## Finding the share of Ta replaced by Zr that gives TaC (rock salt) a chosen mean nearest-neighbour distance

At what share of Ta replaced by Zr does the mean nearest-neighbour distance of TaC (rock salt) reach 2.263 Å, within 0.006 Å? Calculations with PET-OMAD-S in UPET 0.3.1 answer this. Calculations can be done for 0, 33.3, 66.7 and 100 % and for no other setting.

A first calculation at 33.3 % gives 2.229 Å. That is too low. One run does not show which way to go, so we try 0 %. This gives 2.220 Å. The last step went the wrong way. So we try 66.7 %, on the other side, and get 2.265 Å. That is within the tolerance, so no further run is needed. Total: three runs.